Target: a lattice parameter c of 11.88 Å ± 0.02 Å for Ca4SbBr2N (I-4m2). The setting varied is pressure, and each run is a PBEsol calculation in GPAW 26.7.0. The available settings are limited to 0, 1, 2, 3 and 4 GPa.

Run 1 is at 0 GPa and gives 12.33 Å. The value so far is too high. Since pressure usually shortens the lattice parameters, the next run used 2 GPa, which gave 12.09 Å.

The last two runs, joined by a straight line, point to about 3.7 GPa. Taking the nearest available setting, 4 GPa, gives 11.89 Å. This is within the tolerance of the target, so the search ends here.

Below is a complete list of the runs described in this section, in chronological order.

| pressure (GPa) | c (Å) |
|---|---|
| 0 | 12.33 |
| 2 | 12.09 |
| 4 | 11.89 |